We looked for the pressure at which the lattice parameter c of ZnCu2SnO4 (P4mm) comes to 7.1045 Å, allowing a tolerance of 0.0300 Å. Each run used r2SCAN+D3(BJ) in VASP 6.6.1. Bear in mind that we can only look at 0, 1, 2, 3 and 4 GPa, since those are the settings for which runs can be done here.

A first calculation at 4 GPa yields 6.9083 Å. The value so far is too low. Since pressure usually shortens the lattice parameters, the next setting to try is 3 GPa, which gives 6.9972 Å. A straight-line estimate through the last two runs lands at about 1.8 GPa. Since 2 GPa is the nearest available setting, that was run next, giving 7.1119 Å. That meets the target within the tolerance, which ends the search after three runs.